Identifying a crystal of specified formation energy among crystals that contain niobium

The task is to identify which of 17 crystals that contain niobium has a formation energy of -1.7517 eV/atom, within 0.1000 eV/atom. The formation energy is calculated with PBEsol in SIESTA 5.4.2, one candidate at a time. The candidates are listed below together with their mean atomic mass, which is known beforehand.

| candidate | structure | mean atomic mass (u) |
|---|---|---|
| Sr2HfNbO6 | P4/mmm | 54 |
| Ba3SrNb2O9 | P-3m1 | 55 |
| TiNbCu2 | P4mm | 67 |
| ZrNbSi2 | Immm | 60 |
| Nb2SnO6 | P-3m1 | 45 |
| NbAl2Ni | I-4m2 | 51 |
| TaNbW2 | F-43m | 160 |
| LaNbO4 | P-4m2 | 49 |
| NbFeO4 | Cmcm | 35 |
| Nb4V2C3N3 | P3m1 | 46 |
| Ta2NbC3 | P-62m | 82 |
| NbSnPb2O6 | Pmm2 | 72 |
| NbSbS4 | I-4 | 57 |
| NbMo2 | Fmmm | 95 |
| NbMo | P2_1/m | 94 |
| Hf3Nb2CN4 | R-3m | 79 |
| TaNbAs2P2 | Cm | 81 |

Among crystals that contain niobium, a higher mean atomic mass has in earlier results mostly gone with a higher formation energy, and the selection is guided accordingly.

The search begins with TaNbAs2P2, which gives -0.6440 eV/atom.

This is too high, so a crystal with a lower mean atomic mass is taken next. The choice is Sr2HfNbO6, with a mean atomic mass of 54 u, and it gives -3.3074 eV/atom.

A linear estimate from the two latest results gives a mean atomic mass of approximately 70 u. Of the candidates not yet calculated, NbSnPb2O6 lies nearest at 72 u, and it yields -1.7832 eV/atom.

Accordingly, this is the crystal sought, and the search is concluded.